For SnSb2Te4 (single layer), I look for the biaxial strain in its plane that brings the film height to 10.79 Å, with a tolerance of 0.02 Å. Each run is an r2SCAN calculation in GPAW. I can only run the calculation at the following settings: 0, +0.75, +1.5 and +3 %.

My first run is at 0 %. The result is 11.08 Å.

Since I began at an extreme setting and the value was too high, every remaining candidate lies on one side of it. I therefore move to +1.5 % and obtain 10.93 Å.

If I draw a straight line through the last two results, it meets the target near +2.90 %. I run the closest available setting, +3 %, and obtain 10.78 Å.

That meets the tolerance, and the search is complete.